The target is a longitudinal speed of sound of 2.75 km/s, with a tolerance of 0.08 km/s. We compute candidates from 9 crystals that contain selenium one after the other, using PET-OMAD-S in UPET.

The following table gives the mean nearest-neighbour distance of the candidates, as obtained in earlier calculations.

```
candidate           mean nearest-neighbour distance (Å)
Zn4Cd6Te3SeS6 (P1)                                 2.46
Cd7Se2S5 (I-4m2)                                   2.54
Hg5TeSe4 (Imm2)                                    2.66
Li2Ga2SeS3 (Cm)                                    2.27
Pd4TeSe7 (R3)                                      2.51
Mg5ZnSeS5 (P2)                                     2.41
Cd4Se3S (Cm)                                       2.58
Hg5Te4Se (I4/mmm)                                  2.90
Sc2Se3 (R-3c)                                      2.66
```

Among crystals that contain selenium, a larger mean nearest-neighbour distance has mostly gone together with a lower longitudinal speed of sound in earlier results, and the search makes use of this.

The first candidate is Sc2Se3, and its longitudinal speed of sound comes out as 4.83 km/s. Too high. Next comes Hg5Te4Se, with a larger mean nearest-neighbour distance of 2.90 Å. We obtain 2.73 km/s. With its value inside the tolerance around the target of 2.75 km/s, this crystal completes the search after two runs.